**A search over crystals that contain cadmium for a set density**

Which crystal has a density of 3.3 g/cm³, within 0.1 g/cm³? There are 11 crystals that contain cadmium to choose from. We calculate the density for one at a time, with PBE in VASP.

We start from the mean atomic mass, which is known for all candidates:

```
candidate  structure  mean atomic mass (u)
Be3CdS4        I-42m                  33.5
Cd4H           I-43m                  90.1
CdH        NiAs type                  56.7
Zn2CdTe3      I4/mmm                 104.3
MgCd2SeS2     I4/mmm                  65.4
ZnCd2S      P6_3/mmc                  80.6
Al4Cd          F-43m                  44.1
Mg2CdS3        I-4m2                  42.9
Cd3I2          P-3m1                 118.2
MgCd3Se3       P-6m2                  85.5
MgCd2Se3       P-3m1                  81.0
```

To choose, we look at earlier results for crystals that contain cadmium. There, a higher density mostly goes with a higher mean atomic mass. For ZnCd2S, the first candidate, we get 6.1 g/cm³. We are too high. A crystal with a lower mean atomic mass should help. Be3CdS4 has 33.5 u and gives 3.3 g/cm³. This is the crystal sought. We found it after two runs.